Which of the 10 crystals of four elements has a formation energy of -0.31 eV/atom, within 0.06 eV/atom? To answer this, candidates were calculated one after another with PBEsol in VASP. The mean nearest-neighbour distance of each candidate, as obtained in earlier calculations, appears in the table below.

| candidate | mean nearest-neighbour distance (Å) |
|---|---|
| HfTiNiSi2 (I-4m2) | 2.4552 |
| La2MgSi3Ge3 (Amm2) | 2.5873 |
| Na2Sr2CS (P-6) | 2.7796 |
| LiTaSiO5 (C2/c) | 1.7462 |
| MgZn3Te2Se2 (P3m1) | 2.5287 |
| Zr2TiNbN2 (Amm2) | 2.1382 |
| NiCu2Ag3Sn2 (Pm) | 2.6959 |
| ZrRuPb2O6 (Fm-3m) | 2.1478 |
| HfTiCu2Ge2 (Cmcm) | 2.5499 |
| Ge4Bi3SbSe10 (Pm) | 2.6493 |

For crystals of four elements, previous calculations indicate that those with a larger mean nearest-neighbour distance mostly also have a higher formation energy, and the next candidate was chosen on this basis.

The initial candidate was Na2Sr2CS, whose formation energy came out at -0.24 eV/atom. Since the value was too high, NiCu2Ag3Sn2 was calculated next, its mean nearest-neighbour distance of 2.6959 Å being smaller. The result was 0.02 eV/atom. The result for NiCu2Ag3Sn2 moved away from the target, contrary to the rule of thumb, which indicates that the mean nearest-neighbour distance is not the only factor. The search was nevertheless continued. To lower the value, a candidate with a smaller mean nearest-neighbour distance was selected. La2MgSi3Ge3, with 2.5873 Å, gave -0.33 eV/atom. As the value lies within the tolerance, this is the crystal sought, found after three runs.